# Searching crystals that contain antimony for a wanted effective hole mass

Here we have 9 crystals that contain antimony, and we want the one whose effective hole mass is 0.09 mₑ, give or take 0.02 mₑ. The effective hole mass of each candidate gets calculated with LDA in SIESTA, one after the other. One thing to keep in mind is that the structures were relaxed beforehand with a different method, PBE. From earlier calculations we already know the minimum direct gap of each candidate:

```
candidate    structure  minimum direct gap (eV)
Al6Sb2As3P        P3m1                     0.32
K3Nb2SbO9       P4/mmm                     1.29
Al5GaSb2As4         P1                     0.77
Al3Ga2Sb4As       Imm2                     0.39
GaAlSb2             Cm                     0.34
CoSbS            P2_13                     0.70
AlGaSbP            R3m                     0.30
Al4Sb2AsP           P1                     0.64
Al4GaSb5           R3m                     0.47
```

Going by earlier results for crystals that contain antimony, those whose minimum direct gap is larger mostly have an effective hole mass that is larger. That steers the next pick.

Our first calculation is for Al4Sb2AsP, which comes to 0.21 mₑ. The result exceeds the target, and the search turns to a smaller minimum direct gap. The choice is Al4GaSb5, at 0.47 eV, which yields 0.10 mₑ. So the search is over, since this crystal is the one being looked for.